# Point defects in crystals that contain oxygen screened for a given maximum gap near the Fermi level

The question was which of 10 point defects in crystals that contain oxygen would give a maximum gap near the Fermi level of 3.9 eV, with a tolerance of 0.1 eV. Candidates were calculated one after the other with r2SCAN in GPAW 26.7.0. Before the search began, we collected the change in volume per atom of each candidate from earlier calculations, as shown in the table.

```
candidate  crystal structure                      defect  change in volume (%)
AlCuO2                  R-3m  Au-doped, cell of 28 atoms                  5.46
MgZnGeO4                Imma  Au-doped, cell of 28 atoms                  3.61
LiTaO3                   R-3                       25% W                 -0.84
Si3SnO8                 Cmmm  Ge-doped, cell of 24 atoms                  2.16
Sc2SiGeO7                 Cm                     14.3% N                  2.31
SrSiO3      cubic perovskite  Na-doped, cell of 40 atoms                 -1.10
ZnO              zinc blende  Se-doped, cell of 32 atoms                  4.14
YBi2ClO4              P4/mmm   I-doped, cell of 32 atoms                  3.13
MgCr2O4             I4_1/amd  Bi-doped, cell of 28 atoms                  5.72
GeO2                  rutile                     12.5% F                  7.41
```

Among point defects in crystals that contain oxygen, earlier results indicated that the maximum gap near the Fermi level was mostly smaller where the change in volume per atom was larger. The search was guided by this.

First, I-doped YBi2ClO4 was calculated, giving a maximum gap near the Fermi level of 1.8 eV. Since the value was too low, the next candidate had a smaller change in volume per atom. This was Na-doped SrSiO3, with a change in volume per atom of -1.10 %, and it gave 3.9 eV. With this result close enough to 3.9 eV, the search among the crystals was complete.